The aim is to find which of 10 crystals of space group C2/m has a density of states near the Fermi level of 0.416 states/eV per atom within 0.010 states/eV per atom. Calculations with PW91 in FLEUR MaX-R8.1 treat the candidates one after the other. The geometries stem from an earlier relaxation at the PBEsol level. The following table gives the known mean atomic mass of each candidate.

\begin{tabular}{lr}
\hline
candidate & mean atomic mass (u) \\
\hline
TiTa2VC4 & 64 \\
NiCu5 & 63 \\
InSn & 117 \\
Ta3W4 & 183 \\
W4Mo3 & 146 \\
In4Cu & 105 \\
Ti2W3 & 129 \\
WP2 & 82 \\
Li2Au5 & 143 \\
Ta2W3 & 183 \\
\hline
\end{tabular}

We select candidates using earlier results for crystals of space group C2/m, in which a higher mean atomic mass mostly accompanies a higher density of states near the Fermi level. We start with In4Cu and obtain a density of states near the Fermi level of 0.442 states/eV per atom. A lower mean atomic mass should lower the result, so we calculate TiTa2VC4, with 64 u, and find 0.416 states/eV per atom. This crystal fulfils the criterion, which concludes the search.